The task is to find, among 12 single layers, a crystal whose minimum direct gap is 1.13 eV to within 0.04 eV. I run rVV10 calculations in the unnamed plane-wave code for one candidate after another.

The table shows the mean nearest-neighbour distance of the candidates, taken from earlier calculations.

| candidate | mean nearest-neighbour distance (Å) |
|---|---|
| GeSnSe2 | 2.66 |
| MoO3 | 1.78 |
| Bi3SbTe6 | 3.11 |
| Nb2Sn3S10 | 2.50 |
| MgMn2O8 | 1.65 |
| MoSe2 | 2.57 |
| Th2SeS5 | 2.54 |
| GaInSe2 | 2.61 |
| InSe | 2.70 |
| MoTeS | 2.53 |
| MoTe4Br | 2.82 |
| GeBiTe3 | 2.72 |

For single layers, earlier results suggest that the minimum direct gap is mostly smaller where the mean nearest-neighbour distance is larger. I let this guide the search.

For GaInSe2, the first crystal I calculate, the result is 1.37 eV. Too high, so the next candidate should have a larger mean nearest-neighbour distance. I pick MoTe4Br, with 2.82 Å, which gives 1.02 eV. From the last two results, a straight line suggests a mean nearest-neighbour distance near 2.75 Å. I take GeBiTe3, the nearest of those left at 2.72 Å, and obtain 1.11 eV. I have found a match: GeBiTe3 gives 1.11 eV, which meets the target. This took three runs.